The task is to find the pressure giving TaAsO4 (Cmmm) a band gap of 1.798 eV, to within 0.010 eV. Runs are done with GLLB-SC in GPAW. All calculations use structures relaxed with PBEsol. The available settings are limited to 0, 1.5, 3 and 4.5 GPa.

At 3 GPa, the first run gives 1.709 eV. The value is too low. With one run the direction is unknown, so we try 1.5 GPa, which gives 1.804 eV. The result meets the target of 1.798 eV within tolerance, and the search is complete. Between the runs, linear interpolation places exactly 1.798 eV at about 1.59 GPa.